This entry records a search for the share of Te replaced by Se that brings the lattice parameter c of PtMo3Te8 (Pmm2) to 6.031 Å, with a tolerance of 0.020 Å. Each run uses rVV10 in the unnamed plane-wave code. Calculations are available only at 0, 37.5, 50, 75 and 100 %.

The initial calculation, at 50 %, returns 6.084 Å.

This is too high, and a single run does not show which way to move, so a second run is made at 100 %. It gives 5.911 Å.

On a linear estimate from the two latest runs, the target lies near 65 %. The nearest setting is 75 %, giving 6.021 Å.

That is close enough to the target of 6.031 Å, and the search stops after three runs.

Below is the full set of runs, listed in the order performed.

```
share replaced (%)  c (Å)
50                  6.084
100                 5.911
75                  6.021
```